At which strain along [010] under uniaxial stress does the volume per atom of GeC (Cm) come to 13.04 Å³, within 0.02 Å³? We run PBE calculations in CP2K 2026.2 to find out. We restrict the search to -1.2, 0, +1.2 and +2.4 %, since the setup allows runs at these settings only.

We begin with a run at 0 %, which gives 12.81 Å³. The result so far is too low. Since stretching a crystal usually gives it more volume, the search moves to +1.2 %, which gives 12.92 Å³.

A linear estimate from the last two runs puts the target near +2.5 %. We run the nearest available setting, +2.4 %, and get 13.03 Å³. This falls within the tolerance, which completes the search in three runs.

For reference, the table below gives each run described so far, in the order of execution.

| strain (%) | volume per atom (Å³) |
|---|---|
| 0 | 12.81 |
| 1.2 | 12.92 |
| 2.4 | 13.03 |